Search over pressure for a set band gap in ZrSi2GeO8 (P3)

This entry looks for the pressure at which ZrSi2GeO8 (P3) has a band gap of 4.708 eV, within 0.020 eV. The runs use PBEsol in VASP. Structures were relaxed beforehand with r2SCAN. Only 0, 2, 4 and 8 GPa can be used as settings.

The first calculation is done at 0 GPa. It gives 4.667 eV. An extreme setting was tried first. The value it gave was too low. Only one direction is left open. With 2 GPa, the value is 4.743 eV. 0 GPa and 2 GPa are neighbouring settings. The target of 4.708 eV lies between their results. Neither result is within the tolerance. The closer one is 2 GPa, with 4.743 eV. A straight line between the two results reaches 4.708 eV at about 1.1 GPa.